Matching a wanted effective hole mass among crystals that contain gallium

Can one of 13 crystals that contain gallium reach an effective hole mass of 0.27 mₑ? A match within 0.03 mₑ counts. We test candidates one after another with LAK, run in VASP 6.6.1. Earlier calculations give the band gap of each candidate. The table lists them.

```
candidate   structure  band gap (eV)
Ga2InB2As5      I-4m2           0.64
ScGa2BN4           Pm           2.81
Ga4Sb2AsP       P-42m           0.41
AlGaIn2N4          Cm           1.42
Ga4SbAs2P       P-42m           0.66
ScGaO3            R3m           2.68
GaN          wurtzite           2.50
GaIn2BP4           Pm           0.83
Ga5AsP4         I-4m2           2.11
YScGaN3          Imm2           1.59
LiGaO2         P4/mmm           1.93
GaAlSb2         P-4m2           0.79
GaB2PN2          P3m1           1.50
```

Earlier results give a useful hint, at least for crystals that contain gallium. The band gaps and effective hole masses mostly move together. So a candidate with a larger band gap likely has a larger effective hole mass. AlGaIn2N4 comes first. It gives 0.39 mₑ. The result is above the target. We turn to a crystal with a smaller band gap: GaAlSb2, at 0.79 eV. Its result is 0.12 mₑ. That is too low. So the next crystal should have a larger band gap. We pick GaIn2BP4, with 0.83 eV. It gives 0.29 mₑ. That is close enough to 0.27 mₑ. The search among the crystals ends here.